A crystal with a minimum direct gap of 4.32 eV (tolerance 0.20 eV) is sought among 14 crystals that contain aluminium. Each candidate is calculated in turn, using LDA in GPAW. Relaxation of the structures had been done with HSE06 in advance. Candidates and their mean atomic masses, known in advance:

```
candidate  structure  mean atomic mass (u)
GaAlSb2         P3m1                  85.1
ScAlN2        P4/mmm                  25.0
LaY2Al3O9         Cm                  36.1
Al2O3           R-3c                  20.4
AlInAs2         P3m1                  72.9
InAlN2        Pna2_1                  42.5
AlWO4           C2/m                  45.8
AlBPN           P3m1                  20.7
AlN         wurtzite                  20.5
LaLuAl2O6     P4/mmm                  46.4
AlAgS2          P3m1                  49.7
Al2Ga3As5       Imm2                  63.8
AlAgHg2S4      I-42m                  83.0
Al3Si5N9O       Pbcm                  20.2
```

Earlier results for crystals that contain aluminium show that those with a higher mean atomic mass mostly have a smaller minimum direct gap. This trend, which holds for crystals that contain aluminium, was used to guide the choice.

1. Al2O3 is calculated first: 6.23 eV.
2. Since the result is too high, AlWO4 follows, its mean atomic mass being higher at 45.8 u. It gives 1.09 eV.
3. Linear estimate: mean atomic mass about 29.8 u. The closest remaining candidate is ScAlN2, at 25.0 u. Result: 0.59 eV.
4. ScAlN2 does not follow the rule of thumb: its result moved away from the target. Factors besides the mean atomic mass matter. Search continued. To raise the value, AlN is calculated (mean atomic mass 20.5 u, lower): 4.26 eV.

This crystal is the one sought, and the search ends here.